### Elastic constant C44 among crystals with the wurtzite structure

Which of 9 crystals with the wurtzite structure has an elastic constant C44 of 21.98 GPa, within 4.00 GPa? The elastic constant C44 is calculated with PBEsol in CP2K 2026.2, one candidate at a time. We start from earlier calculations of the volume per atom. The table gives it for every candidate.

```
candidate  volume per atom (Å³)
CdS                      25.076
BAs                      13.840
BP                       11.599
InSb                     35.550
CdSe                     28.594
AlAs                     23.446
GaN                      11.548
GaAs                     23.229
WC                       12.319
```

Among crystals with the wurtzite structure, those with a larger volume per atom mostly have a lower elastic constant C44. We use this trend to choose the next candidate. We start with WC, which gives 35.38 GPa. This is too high. The next candidate should have a larger volume per atom. GaAs, at 23.229 Å³, gives 33.49 GPa. The result is above the target, so we pick a crystal with a larger volume per atom. This is CdS, with 25.076 Å³. It yields 14.83 GPa. A straight line through the last two results puts the target at a volume per atom of about 24.368 Å³. Of the remaining candidates, AlAs comes nearest, at 23.446 Å³. It gives 30.38 GPa. The search ends without a match. The results so far and the search rule place the wanted volume per atom between 23.446 Å³ and 25.076 Å³. None of the untried candidates falls in that range. The closest result was 14.83 GPa, for CdS.